The effective hole mass of NaF (rock salt) should reach 2.378 mₑ within 0.005 mₑ. The biaxial strain in the (001) plane is varied to find the point. Method: PBEsol, program: VASP 6.6.1. Calculations can be done for -1.6, -0.8, 0, +0.8 and +1.6 % and for no other settings.

Starting point: 0 %. Result: 2.335 mₑ.

The value lies below the target. A second run at +1.6 % should show the direction. It gives 2.380 mₑ. This lies within the tolerance. The search ends.